## Searching crystals that contain gallium for a target minimum direct gap

Which of 9 crystals that contain gallium has a minimum direct gap of 1.675 eV, within 0.100 eV? You calculate the minimum direct gap for one candidate at a time with PBE+D3 in VASP.

For each candidate we already know the mean nearest-neighbour distance from previous calculations, as the table shows.

```
candidate,structure,mean nearest-neighbour distance (Å)
GaAlAs2,Pmc2_1,2.465
GaAlP2,P-4m2,2.369
GaBP2,P3m1,2.080
GaAlP2,Pmc2_1,2.366
Ga4Te3Se,P3m1,2.543
GaAs,wurtzite,2.468
GaInSe2,P6_3mc,2.576
SrLaGaO4,I4mm,2.116
GaAlN2,Pmc2_1,1.909
```

Among crystals that contain gallium, those with a larger mean nearest-neighbour distance mostly have a smaller minimum direct gap in earlier results, and this guides our choice. First you compute GaAlAs2 and get 0.962 eV. To raise the value, you take GaAlP2 (Pmc2_1), with a smaller mean nearest-neighbour distance (2.366 Å), and obtain 1.621 eV. The value is close enough to 1.675 eV, so this crystal is the answer.